The task is to find the pressure at which HfSiO4 (Cmmm) has a lattice parameter c of 2.9312 Å, within 0.0007 Å. The runs use PBEsol in VASP 6.6.1. The setting must be one of 0, 1.5, 3 and 4.5 GPa, as no other runs are possible.

The first run, at 0 GPa, gives 2.9452 Å. The value so far is too high. Since pressure usually shortens the lattice parameters, the next setting is 3 GPa, which gives 2.9356 Å. The straight line through the last two points meets the target near 4.4 GPa. Next, then, is 4.5 GPa, with 2.9308 Å. Here the result meets the target of 2.9312 Å within the tolerance, and the search is finished.